### The minimum direct gap of crystals with the wurtzite structure: locating a target value

Calculations with G0W0@PBEsol in VASP are used to search 12 crystals with the wurtzite structure for one with a minimum direct gap of 2.45 eV, within 0.20 eV. Only one candidate is calculated at a time. The crystal structures had been relaxed with PBEsol before these calculations were made. The mean atomic mass of each candidate is already known and is listed below.

```
candidate  mean atomic mass (u)
BeTe                      68.31
CuH                       32.28
AlP                       28.98
InP                       72.90
BP                        20.89
GaP                       50.35
ZnTe                      96.49
BeS                       20.54
BeO                       12.51
LiI                       66.92
AlAs                      50.95
GaN                       41.87
```

Among crystals with the wurtzite structure, a higher mean atomic mass has mostly been found to go with a smaller minimum direct gap. The choice of candidates is guided accordingly.

The first candidate is AlP, and its minimum direct gap is found to be 3.33 eV. This is too high, so a crystal with a higher mean atomic mass is taken next: GaN, whose mean atomic mass is 41.87 u. It gives 3.16 eV. A straight line through the last two results puts the target at a mean atomic mass of about 95.70 u. Of the remaining candidates, ZnTe comes nearest (96.49 u), and it gives 2.26 eV. The crystal sought has thus been found, after three runs.